# Finding the biaxial strain in the (100) plane at which Co2AuSn (P4/mmm) reaches a given Fermi velocity

At which biaxial strain in the (100) plane does the Fermi velocity of Co2AuSn (P4/mmm) come to 1.813 ×10⁵ m/s, to within 0.009 ×10⁵ m/s? We answer this question with LDA calculations in VASP. The search is restricted to the settings at which runs can be performed, namely -2, -1, 0, +1 and +2 %.

The calculation at 0 %, our starting point, gives 1.943 ×10⁵ m/s. Because the value is too high and its dependence on the setting is not yet known, a second run follows at +1 %. It gives 1.884 ×10⁵ m/s. Drawing a straight line through the two most recent points, we expect the target at roughly +2.2 %. The closest setting we can use is +2 %. It gives 1.812 ×10⁵ m/s. This value is close enough to 1.813 ×10⁵ m/s, and the search is complete after three runs.

All of the runs described so far are summarised below in the order of their execution.

```
strain (%)  mean Fermi velocity (×10⁵ m/s)
0                                    1.943
1                                    1.884
2                                    1.812
```